We require the pressure that brings the minimum direct gap of K3LiO2 (Pn-3m) to 2.251 eV (tolerance 0.030 eV). Runs were made with CP2K at the PBEsol level. Calculations can only be run at the following settings: 0, 4, 8, 12 and 16 GPa.

The first run, at 0 GPa, gives 1.582 eV.

Because the first setting was at the edge of the range and its value was too low, the remaining settings all lie in one direction. 8 GPa follows and returns 2.002 eV.

A straight line through the last two runs reaches the target at about 12.7 GPa. The nearest available setting is 12 GPa, which gives 2.147 eV.

Drawing a straight line through the two most recent results puts the target near 14.9 GPa. At 16 GPa, the closest available setting, the result is 2.269 eV.

This is within tolerance of the target, so the search ends after four runs.